## Target maximum zone-centre phonon frequency without LO shift among crystals of three elements

This section searches 12 crystals of three elements for a maximum zone-centre phonon frequency without LO shift of 210 cm⁻¹ ± 20 cm⁻¹. Calculations use PET-OMat-S in UPET, one candidate at a time.

Earlier calculations give the following mean nearest-neighbour distance for each candidate.

| candidate | structure | mean nearest-neighbour distance (Å) |
|---|---|---|
| Cd5PbS6 | P3m1 | 2.592 |
| Al2B3As5 | R3m | 2.179 |
| In2AuSn2 | C2/c | 2.895 |
| TaMnN2 | P-6m2 | 2.171 |
| In5Sb4P | R3m | 2.782 |
| TaNiN2 | P-6m2 | 2.162 |
| FeCoNi2 | Pmmm | 2.459 |
| Ti5SnN6 | C2/m | 2.151 |
| GeSn2Pb | Pm | 2.768 |
| AlCo4W | F-43m | 2.448 |
| Ga5B2N7 | R3m | 1.788 |
| NbSiC2 | P-4m2 | 1.968 |

In earlier results for crystals of three elements, mean nearest-neighbour distance and maximum zone-centre phonon frequency without LO shift mostly move in opposite directions: a larger mean nearest-neighbour distance means a lower maximum zone-centre phonon frequency without LO shift. This informs which candidate is tried.

First calculated: NbSiC2, with a maximum zone-centre phonon frequency without LO shift of 700 cm⁻¹.

The value is too high. Cd5PbS6, whose mean nearest-neighbour distance is larger at 2.592 Å, is calculated next and gives 286 cm⁻¹.

Linear estimate from the last two results: mean nearest-neighbour distance ≈ 2.707 Å. Nearest remaining candidate: GeSn2Pb (2.768 Å), result 197 cm⁻¹.

Search complete: this crystal meets 210 cm⁻¹.